Finding the pressure that gives Co5Si3Ge2 (P4/mmm) the wanted change in volume per atom

The goal is a change in volume per atom of -3.844 % for Co5Si3Ge2 (P4/mmm), within 0.200 %. We change the pressure and calculate the change in volume per atom with PET-OMat-S, using UPET 0.3.1. The available settings are 2, 4, 6 and 8 GPa. No other values can be used.

First we calculate at 2 GPa. This gives -1.166 %. Our first run took an end setting. The value came out too high. So we can only move in one direction. We try 4 GPa and get -2.274 %.

We draw a straight line through the last two results. It meets the target at about 6.8 GPa. We run at 6 GPa, the closest setting we have, and get -3.317 %. We keep going in the same direction. At 8 GPa we get -4.293 %. The target -3.844 % lies between the results for 6 GPa and 8 GPa. These two settings are neighbours. Neither result is within the tolerance. The closest is 8 GPa, with -4.293 %. A straight line between the two results reaches the target at about 7.1 GPa.

Here are all the runs, listed in the order in which they were done.

```
pressure (GPa),change in volume (%)
2,-1.166
4,-2.274
6,-3.317
8,-4.293
```